Search over pressure for the target lattice parameter a of Si5Ge4Sn (R3m)

Runs with LDA in SIESTA 5.4.2 determine at which pressure the lattice parameter a of Si5Ge4Sn (R3m) equals 3.964 Å, within 0.003 Å. Our setup supports runs at 0, 1, 2 and 4 GPa only.

The first run, at 2 GPa, gives 3.931 Å.
The current result is too low, and pressure usually shortens the lattice parameters. The next run therefore uses 1 GPa and yields 3.947 Å.
From a linear estimate on the last two points, the target lies at about −0.1 GPa. The run at the nearest setting, 0 GPa, gives 3.964 Å.
That is within the tolerance, which ends the search after three runs.